## Target ionisation energy across films with (11-20) faces

The aim is to find, among 12 films with (11-20) faces, one with an ionisation energy of 6.4 eV, within 0.1 eV. Candidates are calculated one by one with r2SCAN in VASP 6.6.1. All calculations use structures previously relaxed with LDA. The band gap of every candidate is known from earlier calculations:

\begin{tabular}{lrrr}
\hline
candidate & crystal structure & film & band gap (eV) \\
\hline
Hg2TeSe(11-20) & P3m1 & 4.4 Å & 1.8 \\
AlGaSbAs(11-20) & P3m1 & 8.3 Å & 1.3 \\
MgZnO2(11-20) & R3m & 4.8 Å & 2.5 \\
ZnCdPF(11-20) & P-6m2 & 8.1 Å & 1.5 \\
Al2AsP(11-20) & P3m1 & 9.8 Å & 2.0 \\
Mg2SeS(11-20) & R3m & 10.1 Å & 3.6 \\
B3SbAsP(11-20) & P3m1 & 6.8 Å & 0.5 \\
MgZnSe2(11-20) & R3m & 8.1 Å & 3.0 \\
GaInN2(11-20) & – & 8 Å, In at the surface & 1.1 \\
Pb3TeSeS(11-20) & P3m1 & 8.6 Å & 1.3 \\
Y2Ga5In3N10(11-20) & – & 8 Å, Y at the surface & 1.6 \\
NaSnP(11-20) & P6\_3mc & 3.8 Å & 0.8 \\
\hline
\end{tabular}

Within films with (11-20) faces, earlier results indicate that the ionisation energy is mostly higher where the band gap is larger. This guides which candidate comes next. The first candidate is B3SbAsP(11-20), with an ionisation energy of 5.3 eV. This is too low, so the next candidate has a larger band gap: Hg2TeSe(11-20), at 1.8 eV. It gives 5.4 eV. Below the target. Next is MgZnSe2(11-20), whose band gap is larger at 3.0 eV, giving 6.2 eV. A straight line through the last two results puts the target at a band gap of about 3.3 eV. Of the remaining candidates, Mg2SeS(11-20) comes nearest, at 3.6 eV, and gives 6.5 eV. That matches the target of 6.4 eV, so this is the crystal sought. The search ends after four runs.